Which of these 11 crystals of space group I4/mmm reaches a transverse speed of sound of 3.37 km/s (within 0.07 km/s)? We check one candidate after another with MACE-MPA-0 calculations in MACE.

For each candidate, the mean nearest-neighbour distance is already known from earlier calculations:

```
candidate  mean nearest-neighbour distance (Å)
Mn3GaCo4                                 2.478
CoCu2                                    2.504
Ga2PdPt5                                 2.784
Zr2VN3                                   2.176
MnCo5Ni2                                 2.502
Ba2HfTe4                                 3.011
Fe3Co2                                   2.471
AlPd8                                    2.739
Nb2VCN2                                  2.097
V7Fe                                     2.547
Na5Ag3O4                                 2.217
```

Among crystals of space group I4/mmm, a larger mean nearest-neighbour distance has mostly gone together with a lower transverse speed of sound in earlier results, which helps guide the choice here. Our first calculation is for V7Fe. The result is 3.14 km/s. The result is below the target, so we move to a smaller mean nearest-neighbour distance and try Fe3Co2, at 2.471 Å. It gives 3.62 km/s. Drawing a straight line through the last two points, the target should be near a mean nearest-neighbour distance of 2.511 Å. We take CoCu2 (2.504 Å), the nearest one left, and get 2.58 km/s. That is too low, so we pick a crystal with a smaller mean nearest-neighbour distance next: Mn3GaCo4, whose mean nearest-neighbour distance is 2.478 Å. It gives 3.52 km/s. To bring the value down, we choose a crystal with a larger mean nearest-neighbour distance, namely MnCo5Ni2 (2.502 Å). The result is 3.41 km/s. This crystal meets the target of 3.37 km/s within the tolerance, and the search ends.